Which of the crystals of three elements comes closest to a target effective hole mass

Among 12 crystals of three elements, which one reaches an effective hole mass of 1.37 mₑ, within 0.08 mₑ? Candidates are calculated one by one with PBE in CP2K. For the structures themselves, a prior relaxation with PBEsol was used.

From earlier calculations, the band gap of each candidate is already known:

| candidate | structure | band gap (eV) |
|---|---|---|
| Si2Ge3Sn | C222 | 0.32 |
| Li8ZrO6 | R-3 | 5.10 |
| ScBN2 | P3m1 | 1.99 |
| ZrSi2O6 | C2 | 5.34 |
| Cd5SeS4 | R3m | 0.79 |
| B6PN5 | R3 | 3.69 |
| ZrPb4O6 | R-3c | 1.46 |
| SnSiO3 | R-3 | 1.78 |
| TaNb5N10 | Cm | 0.82 |
| Sc3AlO6 | Cm | 3.72 |
| Al2GaN3 | I4/mmm | 2.57 |
| MgZn3Te4 | Pm | 1.26 |

Earlier results for crystals of three elements show that those with a larger band gap mostly have a larger effective hole mass, which helps guide the choice.

1. I began with Cd5SeS4 and got an effective hole mass of 0.34 mₑ.
2. The value falls short, so the choice falls on Al2GaN3, which has a larger band gap of 2.57 eV. It gives 0.73 mₑ.
3. To bring the value up, B6PN5 is next, as its band gap is larger (3.69 eV). The result is 1.42 mₑ.

With that, the search is over, since this crystal meets the target within tolerance.